Which biaxial strain in the (10-10) plane gives Na3AsP2H18 (P-3m1) an in-plane stress of −0.48 GPa? We accept any result within 0.05 GPa. To find out, we run PBE calculations in VASP 6.6.1. Keep in mind that only a few settings are available. They are -1.5, -0.75, +0.75 and +1.5 %.

First we try +1.5 %. We obtain 0.46 GPa. The current value is too high. Here the physics helps, since more stretching needs more tensile stress. The next setting is therefore −0.75 %. It gives −0.26 GPa. The last two runs define a straight line. That line hits the target near −1.44 %. We run at −1.5 %, the nearest setting, and obtain −0.51 GPa. That is what we wanted. The target of −0.48 GPa is reached within the tolerance, and the search ends after three runs.